The target is a lattice parameter a of 7.26 Å for Ge2Sn4Te3Se3 (P2/m), with a tolerance of 0.02 Å. We vary the pressure and compute each setting with PET-MAD-S 1.6 in UPET 0.3.1. Runs are possible only at 0, 2, 4 and 8 GPa, and the search therefore stays within this set.

We start at 0 GPa and obtain 7.45 Å.

The current value is too high. Since pressure usually shortens the lattice parameters, the search moves to 4 GPa, which gives 7.26 Å. The result meets the target of 7.26 Å within the tolerance, so the search stops here.